## Searching films that contain indium for a target surface energy

The task is to find, among 10 films that contain indium, one with a surface energy of 0.69 J/m² (within 0.05 J/m²). Candidates are calculated one by one using PET-OMat-S in UPET 0.3.1.

From earlier calculations, we already know the mean nearest-neighbour distance of every candidate. The table lists them.

| candidate | crystal structure | film | mean nearest-neighbour distance (Å) |
|---|---|---|---|
| Ga2InN3(100) | Cmc2_1 | 9.9 Å | 1.95 |
| Ti2In5(100) | P4/mbm | 14.9 Å | 2.96 |
| Sc3In2N5(100) | C2/m | 9.3 Å | 2.18 |
| In2Ni(101) | I4/mcm | 4.2 Å | 2.62 |
| GaIn3N4(010) | Cm | 7.0 Å | 2.02 |
| InBi(100) | P4/nmm | 9.9 Å | 3.18 |
| In2SbP(11-20) | P3m1 | 17.8 Å | 2.65 |
| InCuTe2(110) | I-42d | 6.5 Å | 2.61 |
| In5Sb3As2(11-20) | R3m | 4.5 Å | 2.73 |
| AlGaInP3(010) | Cm | 7.9 Å | 2.39 |

Earlier results for films that contain indium show that those with a larger mean nearest-neighbour distance mostly have a lower surface energy. We use this to choose the next candidate. The first candidate is Ga2InN3(100). Its surface energy comes out at 1.51 J/m². Since the result is too high, we turn to AlGaInP3(010), which has a larger mean nearest-neighbour distance (2.39 Å). It gives 0.71 J/m². This is the crystal we were looking for, so the search stops here.